### Adjusting the in-plane stress of MnFeAs (P-62m) by biaxial strain in the (10-10) plane

At which biaxial strain in the (10-10) plane does MnFeAs (P-62m) attain an in-plane stress of 3.8 GPa, within a tolerance of 0.8 GPa? Calculations with PBE in GPAW 26.7.0 are used to answer this. Calculations are available only at the following settings: -3, -1.5, +1.5 and +3 %.

The first run, at -3 %, gives -8.6 GPa. With the value too low, the relation that more stretching needs more tensile stress determines the side on which to continue. The run at +1.5 % returns 3.5 GPa. This value agrees with the target of 3.8 GPa within the tolerance, so no further run is required.